Search over biaxial strain in the (0001) plane for a target density in AlBiO3 (R3m)

The question was at which biaxial strain in the (0001) plane the density of AlBiO3 (R3m) reaches 8.20 g/cm³, within 0.03 g/cm³. We answered it with PBEsol calculations in GPAW 26.7.0. Calculations could be set up at -1.5, 0, +1.5 and +3 % and at no other settings.

We started at 0 %, which gave 8.42 g/cm³. Because stretching a crystal usually lowers its density and the last result was too high, the next setting followed directly: +3 %. Its run gave 8.00 g/cm³. A linear estimate from the last two runs gave about +1.6 %. At +1.5 %, the nearest available setting, the result was 8.21 g/cm³. This was within the tolerance, so the search ended after three runs.

Below, the runs described so far are listed in the order they were carried out.

| strain (%) | density (g/cm³) |
|---|---|
| 0 | 8.42 |
| 3 | 8.00 |
| 1.5 | 8.21 |